Transverse speed of sound across crystals of space group Pmm2: looking for a match

I am searching 9 crystals of space group Pmm2 for a transverse speed of sound of 0.9 km/s, within 0.1 km/s, calculating one candidate at a time with PBE in VASP. Listing the mean nearest-neighbour distance of each candidate, taken from calculations done before:

\begin{tabular}{lr}
\hline
candidate & mean nearest-neighbour distance (Å) \\
\hline
AlGaBiSb & 2.7294 \\
Ga4SbAsP2 & 2.4546 \\
LiTi2BiO6 & 1.9181 \\
CdAg2Pb & 3.0127 \\
TaNb3P4 & 2.5394 \\
CoNiSiGe & 2.3706 \\
CaMgAsI & 2.7573 \\
Zn4Te2SeS & 2.4908 \\
Al4As3P & 2.4360 \\
\hline
\end{tabular}

I go by a trend among crystals of space group Pmm2: a larger mean nearest-neighbour distance usually comes with a lower transverse speed of sound. I started with AlGaBiSb and got 2.1 km/s. The result is above the target, so I picked CdAg2Pb, with a larger mean nearest-neighbour distance of 3.0127 Å. Result: 0.9 km/s. This is within tolerance, so the search ends here after two runs.